We determine the biaxial strain in the (0001) plane at which the volume per atom of Pb2TeSe (R-3m) reaches 32.40 Å³ within 0.03 Å³, using r2SCAN calculations in VASP 6.6.1. The accessible settings are limited to -1, -0.5, 0, +0.5 and +1 %.

A first calculation at 0 % returns 32.08 Å³.
Because stretching a crystal usually gives it more volume, a result that is too low points to +1 % as the next setting. This run gives 32.38 Å³.
Since this matches the target of 32.40 Å³ within the tolerance, no further runs are needed.